**Net spin moment per atom of MnSe (rock salt) as a function of thickness of a film with (001) faces**

This section determines the thickness of a film with (001) faces at which the net spin moment per atom of MnSe (rock salt) reaches 2.232 μB, within 0.007 μB, using PBEsol calculations in GPAW. Calculations are available only at the settings 5.2, 7.9, 10.5 and 13.1 Å.

The opening run is made at 13.1 Å and gives 2.174 μB. The value from the first run, made at the end of the available range, is too low. The search accordingly moves to the settings that remain on one side, beginning with 7.9 Å, which gives 2.319 μB.

The target lies between the results at 7.9 Å and 13.1 Å, so the next run is made at 10.5 Å, between them. It gives 2.229 μB. This satisfies the tolerance, which concludes the search.